Tuning the mean nearest-neighbour distance of Ge2BiSbTe5 (Cm) by varying the share of Te replaced by Se

For Ge2BiSbTe5 (Cm), find the share of Te replaced by Se that gives a mean nearest-neighbour distance of 2.667 Å, within 0.002 Å. Method PBEsol, program GPAW 26.7.0. Choice of setting is restricted to 0, 20, 60, 80 and 100 %.

At 80 % the result is 2.673 Å. The value is above target. One run does not show which way to go, so 20 % is tried next, giving 2.802 Å. Wrong way. Going to the other side, at 100 %: 2.667 Å. That meets the target of 2.667 Å within tolerance after three runs. Search complete.

The runs described above are listed below in the order they were made.

```
share replaced (%)  mean nearest-neighbour distance (Å)
80                                                2.673
20                                                2.802
100                                               2.667
```